At which biaxial strain in the (100) plane does the strain normal to the plane of Sr2SnO4 (I4/mmm) reach 1.5 %, within 0.1 %? Calculations with PBE in CP2K 2026.2 should answer this. Calculations can be done at -2.4, -1.2, +1.2 and +2.4 % and at no other setting.

We start at +2.4 % and get -1.2 %.

We are too low at the moment. Since a crystal that is stretched in a plane usually gets thinner across it, -1.2 % is the sensible next step. It comes out at 0.7 %.

The last two runs, joined by a straight line, point to about -2.7 %. So the next run is at -2.4 %, the nearest setting available, and it gives 1.5 %.

That matches 1.5 % within the tolerance, so no more runs are needed.